My question here is simple: what share of V replaced by Sn brings the lattice parameter a of VO2 (rutile) to 4.63 Å, give or take 0.01 Å? To find out, I ran PBE calculations in VASP. Only the following settings could be computed: 0, 25, 75 and 100 %.

The first calculation, at 0 %, comes out at 4.59 Å.
Because I had started at an extreme setting and fallen short, there was only one direction left to go. I moved to 25 % and obtained 4.63 Å.
This is within the tolerance, so the search is over.